**Search among crystals that contain strontium for a set effective hole mass**

Goal: among 10 crystals that contain strontium, find one with an effective hole mass of 0.982 mₑ (tolerance 0.050 mₑ). Each candidate is calculated separately in CP2K at the PBEsol level. All calculations start from structures relaxed with PBE.

Known minimum direct gap values for the candidates, from earlier calculations:

```
candidate     structure  minimum direct gap (eV)
SrLi8MgB4O12       P2/m                    4.501
Sr2TaAlO6        P4/mmm                    1.699
SrSnO3           P4/mbm                    1.667
SrZrO3           I4/mcm                    3.627
Sr3HfTi2O9       P4/mmm                    2.123
SrTiAl2O6           R32                    1.956
BaSrLi8B4O12       Cmmm                    3.894
Sr2HfSnO6          P4/m                    3.605
SrCaWMoO8           I-4                    3.652
Sr2HfTiO6        P4/mmm                    2.161
```

Guide for the choice: in earlier results for crystals that contain strontium, minimum direct gap and effective hole mass mostly rise together.

For BaSrLi8B4O12, taken first, the effective hole mass is 2.334 mₑ.

The result is above target. Next comes Sr2HfTiO6, whose minimum direct gap is smaller at 2.161 eV, and it gives 1.296 mₑ.

Since the value is too high, a crystal with a smaller minimum direct gap is chosen next. This is SrTiAl2O6, with 1.956 eV, and it gives 1.336 mₑ.

The result for SrTiAl2O6 moved away from the target, against the rule of thumb. So the minimum direct gap is not all that counts. To bring the value down, SrSnO3 is chosen (minimum direct gap 1.667 eV, smaller). Result: 0.997 mₑ.

This is the crystal that was looked for, so the search stops here.